### Volume per atom of CdCo2O3 (C2/m) as a function of biaxial strain in the (001) plane

For CdCo2O3 (C2/m), which biaxial strain in the (001) plane gives a volume per atom of 10.897 Å³ within 0.010 Å³? Calculations with PBE in Quantum ESPRESSO 7.5 decide. The admissible settings are -1, 0, +1 and +2 %, and no others.

First run, at 0 %: 10.713 Å³.

The value so far is too low. Since stretching a crystal usually gives it more volume, the next setting is +2 %, on the side this indicates. It gives 10.891 Å³. This is within the tolerance, and the search ends.